For CdCu2GeSe4 (I-42m), we want the biaxial strain in the (001) plane at which its volume per atom equals 22.46 Å³ within 0.03 Å³. Runs with PBEsol in Quantum ESPRESSO settle this. Only the settings -3.6, -2.4, -1.2 and 0 % were available for the calculations.

Starting with −2.4 %, we get 22.26 Å³. The value so far is too low. Since stretching a crystal usually gives it more volume, the next setting should lie on the side that corrects this, so we try 0 %, which gives 22.63 Å³. Drawing a straight line through the last two results, we expect the target at about −1.1 %. The nearest setting we can use is −1.2 %. It gives 22.48 Å³. That is close enough to the target of 22.46 Å³, and the search stops after three runs.